We want the mean nearest-neighbour distance of WS2 (single layer) to come to 2.417 Å, within 0.001 Å, by changing the biaxial strain in its plane. Calculations with PET-OMat-S in UPET show when it does. Keep in mind that runs can be done at -1, -0.5, 0, +0.5 and +1 % and nowhere in between.

The first run, at 0 %, gives 2.420 Å.

The value is too high. Since stretching a crystal usually moves its atoms apart, the next setting to try is -0.5 %, which gives 2.417 Å. This is within the tolerance, so the search stops here.